This search looks for the biaxial strain in the (110) plane at which the volume per atom of Mg2GeO4 (spinel) equals 10.45 Å³, to within 0.03 Å³. All runs are done with rigid-ion Morse in LAMMPS 22 Jul 2025. Only -1, 0, +1 and +2 % are possible as settings for the runs.

The search starts at 0 %. The result is 10.37 Å³. The current result is too low, and stretching a crystal usually gives it more volume. The search therefore continues with +2 %, which gives 10.64 Å³. A straight line through the last two runs reaches the target at about +0.6 %. The nearest available setting is +1 %, which gives 10.50 Å³. No available setting meets the target. The neighbouring settings 0 % and +1 % give results on either side of 10.45 Å³, but both miss the tolerance. Closest is +1 %, at 10.50 Å³. Linear interpolation puts the target at about +0.6 %.

The runs above are gathered in one table, in the order of calculation.

```
strain (%)  volume per atom (Å³)
0                          10.37
2                          10.64
1                          10.50
```